Target transverse strain for SiGe3O8 (R-3) through adjustment of the strain along [1-100] under uniaxial stress

The question here is at which strain along [1-100] under uniaxial stress the transverse strain of SiGe3O8 (R-3) reaches 0.24 %, within 0.04 %. We answer it with MACE-MPA-0 calculations in MACE. Only the settings -1.6, -0.8, +0.8 and +1.6 % can be computed, and the search is restricted to these values.

A first run at +0.8 % yields −0.20 %.

The result so far is too low, and a crystal that is stretched in one direction usually shrinks across it. On that basis the search continues with −1.6 %, which returns 0.43 %.

From the last two runs, a linear estimate gives about −0.88 %. At −0.8 %, the nearest available setting, the result is 0.21 %.

With this result inside the tolerance, the search is complete. It took three runs in total.